For TiH2 (fluorite), we look for the pressure at which the maximum zone-centre phonon frequency without LO shift comes to 1325.8 cm⁻¹, within 2.0 cm⁻¹. Each run is a calculation with PBEsol in VASP. Calculations are available only at the following settings: 0, 1.5, 3, 4.5 and 6 GPa.

The search begins at 0 GPa, where the result is 1312.3 cm⁻¹. Since the first run already sat at one end of the range of settings and its value was too low, the remaining candidates all lie on one side of it. Of these, 3 GPa comes next, and it gives 1337.8 cm⁻¹.

A straight line through the last two runs reaches the target at about 1.6 GPa. The nearest available setting is 1.5 GPa, which gives 1325.3 cm⁻¹. The search therefore ends after three runs, since the result is within the tolerance.

All the runs discussed so far appear in the table below, listed in the order they were done.

| pressure (GPa) | max. phonon at Γ, no LO shift (cm⁻¹) |
|---|---|
| 0 | 1312.3 |
| 3 | 1337.8 |
| 1.5 | 1325.3 |